This report covers a search among 11 crystals of space group Pmm2 that contain sulfur for a formation energy of -0.995 eV/atom within 0.020 eV/atom. Each candidate is calculated separately with PET-OMat-S+D3(BJ) in UPET.

The volume per atom of each candidate is known from earlier calculations and is listed below.

| candidate | volume per atom (Å³) |
|---|---|
| Cd4Te3S | 32.0 |
| W2SeS3 | 18.2 |
| Cd4Te2SeS | 30.6 |
| ScAgTeS | 22.2 |
| YAgTeS | 24.6 |
| W2Se3S | 19.4 |
| WMo3S8 | 17.5 |
| Cd4Se3S | 27.8 |
| ZnCd3Se2S2 | 25.3 |
| AlAuSeS | 20.7 |
| ZnCd3SeS3 | 24.5 |

In earlier results for crystals of space group Pmm2 that contain sulfur, volumes per atom and formation energies mostly moved in the same direction: a larger volume per atom, a higher formation energy. This trend guides the selection here.

Starting with ZnCd3Se2S2, the calculated formation energy is -0.638 eV/atom. Above target. The next candidate, W2SeS3, has a smaller volume per atom of 18.2 Å³ and returns -0.851 eV/atom. Too high. Moving to a smaller volume per atom, WMo3S8 (17.5 Å³) is calculated and yields -0.997 eV/atom. The search ends here with this crystal. Total: three runs.